Target Debye temperature in crystals that contain lead

The question is which of 8 crystals that contain lead reaches a Debye temperature of 215.0 K, with a tolerance of 10.0 K. Candidates are calculated individually with PBEsol in VASP.

For each candidate, the mean nearest-neighbour distance from earlier calculations is given below.

```
candidate          structure  mean nearest-neighbour distance (Å)
PbO                rock salt                                 2.58
PbTiO3      cubic perovskite                                 2.12
Pb4Te3Se              P4/mmm                                 3.14
Pb5Se4S               I4/mmm                                 3.01
Pb2SeS                  C2/m                                 2.98
CdPbF4                P4/mmm                                 2.40
SiPbC2                  P3m1                                 2.00
Cs2CdPbBr6            P4/mmm                                 3.00
```

The candidates are crystals that contain lead. For such crystals that contain lead, earlier results link a larger mean nearest-neighbour distance with a lower Debye temperature in most cases. The choice relies on this link.

1. The first candidate is PbO, with a Debye temperature of 247.2 K.
2. The result is too high, so the next candidate has a larger mean nearest-neighbour distance: Pb2SeS, at 2.98 Å. It gives 217.1 K.

This crystal meets the target, which ends the search.